At what biaxial strain in the (0001) plane does the volume per atom of Zr2HfPb3O9 (P3m1) come to 14.385 Å³, within 0.040 Å³? Calculations with PBEsol in VASP will settle this. It is worth stating the constraint explicitly: the only settings available for runs are -1.5, 0, +1.5 and +3 %.

The first run, at -1.5 %, gives 14.151 Å³. The value so far is too low. Since stretching a crystal usually gives it more volume, the next setting should lie on the side this indicates, and so we take +1.5 %, which gives 14.622 Å³. Treating the last two runs as lying on a straight line, the target falls at about 0.0 %. At 0 %, the nearest available setting, we find 14.383 Å³. That lies within the tolerance of the target, so the search ends here.